Searching films with (101) faces that contain silicon for a target work function

Which of 10 films with (101) faces that contain silicon has a work function of 4.326 eV, within 0.060 eV? The work function is calculated for one candidate at a time. The calculations use r2SCAN in the unnamed code.

The mean nearest-neighbour distance of every candidate is known from earlier calculations. Here they are.

| candidate | crystal structure | film | mean nearest-neighbour distance (Å) |
|---|---|---|---|
| Ta10Si3Pb2(101) | – | 10 Å, Pb at the surface | 2.603 |
| Th3Si2(101) | P4/mbm | 3.6 Å | 2.775 |
| NiRuSi4(101) | P4/mmm | 15.9 Å | 2.307 |
| Zr2Ta10Si3(101) | – | 10 Å, Zr at the surface | 2.596 |
| Ta2Si(101) | – | 10 Å, Si at the surface | 2.571 |
| Ta10Ni2Si3(101) | – | 10 Å, Ni at the surface | 2.546 |
| Hf13Ti2Si10(101) | – | 8 Å, Ti at the surface | 2.588 |
| CoIrSi4(101) | P4/mmm | 6.4 Å | 2.286 |
| Hf13Ta2Si10(101) | – | 8 Å, Ta at the surface | 2.587 |
| VMo4Si2Ge(101) | I4/mcm | 4.3 Å | 2.485 |

Earlier results for films with (101) faces that contain silicon show a trend. Those with a larger mean nearest-neighbour distance mostly have a smaller work function. This guides the choice.

First comes Zr2Ta10Si3(101). Its result is 3.675 eV. That is too low. So the next crystal should have a smaller mean nearest-neighbour distance. The choice is VMo4Si2Ge(101), with a mean nearest-neighbour distance of 2.485 Å. It gives 4.452 eV. A linear estimate points to a mean nearest-neighbour distance of roughly 2.503 Å. Of the remaining crystals, Ta10Ni2Si3(101) is closest, with 2.546 Å. The calculation gives 4.340 eV. This crystal meets the target of 4.326 eV. The search is complete.